Finding the strain along [0001] under uniaxial stress at which Al2GaInO6 (R3) reaches a target transverse strain

The transverse strain of Al2GaInO6 (R3) is to reach 0.459 %, within 0.040 %, by a suitable choice of strain along [0001] under uniaxial stress. Calculations with PET-OMAD-S in UPET find it. The available settings are limited to -2, -1, +1 and +2 %.

Start at +1 %: the result is −0.212 %.

With the value too low and given that a crystal that is stretched in one direction usually shrinks across it, the search moves to −2 %. Result: 0.440 %. This matches 0.459 % within the tolerance, which ends the search.